### Searching crystals of three elements for a target minimum direct gap

We search 11 crystals of three elements for a minimum direct gap of 2.06 eV, allowing 0.10 eV. One candidate at a time is calculated with HSE06 in VASP. The crystal structures had been relaxed with LDA before these calculations. The table below lists the mean atomic mass of every candidate, known beforehand.

| candidate | structure | mean atomic mass (u) |
|---|---|---|
| ScGaN2 | Cm | 35.7 |
| Si5GeN8 | I-4 | 23.2 |
| YInN2 | P3m1 | 57.9 |
| Ga4AsP3 | Pmm2 | 55.8 |
| BaZrO3 | cubic perovskite | 55.3 |
| Zn2AsBr | R3m | 71.4 |
| Al5InSb6 | P31m | 81.7 |
| HfSi7C8 | P3m1 | 29.4 |
| HfTiO4 | I-4m2 | 48.4 |
| K5SeCl3 | P-62m | 42.3 |
| ScInN2 | Cm | 46.9 |

The choice of candidate rests on a trend from earlier results for crystals of three elements. Those with a higher mean atomic mass mostly show a smaller minimum direct gap. We start with BaZrO3 and obtain 5.02 eV. Above the target: the next choice is Al5InSb6, with a higher mean atomic mass of 81.7 u, giving 1.59 eV. A straight line through the last two points reaches the target at a mean atomic mass near 78.1 u. Closest among the rest is Zn2AsBr, with 71.4 u, giving 0.28 eV. The step to Zn2AsBr went the wrong way, contrary to the rule of thumb. The mean atomic mass is only part of the picture. Since the result is too low, we moved to a lower mean atomic mass and calculated Ga4AsP3 (55.8 u), obtaining 2.12 eV. This is the crystal sought. It was found after four runs.